The biaxial strain in the (0001) plane that gives InGaZnO4 (R3m) a chosen density

The task is to find the biaxial strain in the (0001) plane that brings the density of InGaZnO4 (R3m) to 6.411 g/cm³, within 0.010 g/cm³. Each run uses PET-OMAD-S in UPET. Only the settings -1.5, -0.75, 0, +0.75 and +1.5 % are available for this search.

The initial setting is 0 %, and the result is 6.366 g/cm³. So far the result is too low, and stretching a crystal usually lowers its density. The next run therefore uses −0.75 % and yields 6.417 g/cm³. This lies within the tolerance, so the search stops here. Exactly 6.411 g/cm³ would follow at about −0.662 %, by interpolation between the runs.